At which biaxial strain in its plane does the film height of InBiPBr (single layer) reach 4.782 Å, to within 0.009 Å? Calculations with LDA in CP2K 2026.2 can answer that. Not every setting is open to calculation. Runs can be carried out at 0, +1, +2 and +4 % only.

At 0 %, the starting point, the result is 4.872 Å. With the first run at a limit of the range and its value too high, the remaining candidates all lie on one side. Trying +1 % next gives 4.825 Å. A linear estimate puts the target at about +1.9 %. With +2 % as the closest available setting, the calculation returns 4.779 Å. That is within the tolerance, so the search ends after three runs.